The aim of this part of the work was to locate the pressure for which the lattice parameter b of Ba2TiSnO6 (Pmm2) equals 8.02 Å within a tolerance of 0.01 Å. The calculations were carried out with PET-MAD-S 1.6+D3(BJ) in UPET. Since runs are possible only at 0, 3, 6, 9 and 12 GPa, the answer is restricted to these values.

The search started from 0 GPa, which gives a value of 8.06 Å. It is known that pressure usually shortens the lattice parameters. As the current result was too high, this pointed to 6 GPa as the next setting, and the run there gave 7.98 Å. A straight line through the last two results reaches the target at about 3.0 GPa. The nearest available setting is 3 GPa, which gives 8.02 Å. This is close enough to the target of 8.02 Å to fall within the tolerance, which ended the search.